**Screening crystals of two elements for a target elastic constant C33**

Among 10 crystals of two elements, one with an elastic constant C33 of 53.71 GPa within 7.00 GPa is sought. PBE calculations in GPAW, one candidate at a time.

Below are the mean nearest-neighbour distances of all candidates, as calculated earlier.

```
candidate,structure,mean nearest-neighbour distance (Å)
SiGe,wurtzite,2.43
SiO2,rutile,1.78
MgSi3,P-6m2,2.65
In2S3,R-3c,2.59
Li3Bi,P6_3/mmc,2.77
GaP,wurtzite,2.40
TlSe,I4/mcm,2.92
Na3P,P6_3/mmc,2.89
TaCu,P4/mmm,2.77
InP,R-3m,2.41
```

In earlier results for crystals of two elements, mean nearest-neighbour distances and elastic constants C33 mostly move in opposite directions: a larger mean nearest-neighbour distance usually means a lower elastic constant C33. This guides the choice.

First candidate: Li3Bi, 65.19 GPa. The result is too high, which points to a larger mean nearest-neighbour distance. The next candidate is therefore Na3P, with a mean nearest-neighbour distance of 2.89 Å, and it gives 59.95 GPa. Close enough to 53.71 GPa, so this is the crystal sought.